Cd3TeO6 (P2_1/c): adjusting biaxial strain in the (001) plane to reach a set density

Goal: a density of 7.31 g/cm³ (within 0.01 g/cm³) for Cd3TeO6 (P2_1/c), reached by changing the biaxial strain in the (001) plane. Calculations were done with PBEsol in VASP 6.6.1. Calculations could be set up at -1, 0, +1 and +2 % and at no other settings.

We started at 0 %, which gave 7.39 g/cm³.

Because stretching a crystal usually lowers its density and the last result was too high, the next setting followed directly: +1 %. Its run gave 7.33 g/cm³.

This moved toward the target without reaching it, so we continued to +2 %. The result was 7.27 g/cm³.

Neither +1 % nor +2 % gave a result within the tolerance, although 7.31 g/cm³ lay between their results and no setting exists between them. The nearer one was +1 %, at 7.33 g/cm³. Interpolating linearly gave roughly +1.3 % for the target.

The table below lists every run in the order it was carried out.

<table>
<tr><th>strain (%)</th><th>density (g/cm³)</th></tr>
<tr><td>0</td><td>7.39</td></tr>
<tr><td>1</td><td>7.33</td></tr>
<tr><td>2</td><td>7.27</td></tr>
</table>